Which of 9 crystals of three elements has a Young's modulus of 91 GPa, within 8 GPa? We calculate the Young's modulus for one candidate at a time. Each run uses PET-OMAD-S in UPET.

Earlier calculations give the volume per atom of every candidate. These values are listed below.

```
candidate,volume per atom (Å³)
Cd4SeS3 (P-43m),25.5
Ta2Pd5Ir5 (P2/m),14.7
Mg6BiAs3 (Cm),22.8
Cd2TeSe (R3m),31.1
Mg8Si3Ge (Pm-3m),21.2
In5Sb3As2 (Imm2),31.9
ScAl2N3 (I-4m2),11.6
TiTaAl8 (P2/m),16.3
GaHO2 (Pmn2_1),7.9
```

The choice is guided by earlier results for crystals of three elements. In those, the volume per atom and the Young's modulus mostly move in opposite directions. A larger volume per atom therefore points to a lower Young's modulus.

1. We begin with Cd4SeS3, which gives 43 GPa.
2. Too low. We move to a smaller volume per atom and choose Mg8Si3Ge (21.2 Å³). The result is 95 GPa.

This crystal meets the tolerance. The search ends after two runs.